The task is to find the biaxial strain in its plane that brings the electron affinity of GeS (single layer) to 3.285 eV, within 0.006 eV, with PBE calculations in GPAW. Calculations are available only at -3, -1.5, 0, +1.5 and +3 %.

At 0 %, the first run yields 3.341 eV.

The value exceeds the target, and the way to go is not yet known. A run at +1.5 % gives 3.296 eV.

Continuing in the same direction, the run at +3 % gives 3.267 eV.

The search ends without a match. The settings +1.5 % and +3 % are neighbours whose results bracket the target of 3.285 eV, though both miss the tolerance. The closest result is that of +1.5 %, at 3.296 eV, and a linear estimate puts the target at about +2.1 %.